The task is to find the strain along [001] under uniaxial stress for which the volume per atom of Mg4Si2GeSnN8 (P1) equals 11.67 Å³, allowing 0.01 Å³. Runs are done with PBEsol in the unnamed code. The available settings are -2, -1, 0, +1 and +2 %. No runs are possible between or beyond them.

Starting at 0 % gives 11.71 Å³. The result is too high, and stretching a crystal usually gives it more volume. Moved to -2 % accordingly, which gives 11.62 Å³. From a linear estimate the target lies at about -0.9 %. The run at -1 %, as near as is available, gives 11.67 Å³. Inside the tolerance, so search finished. Total: three runs.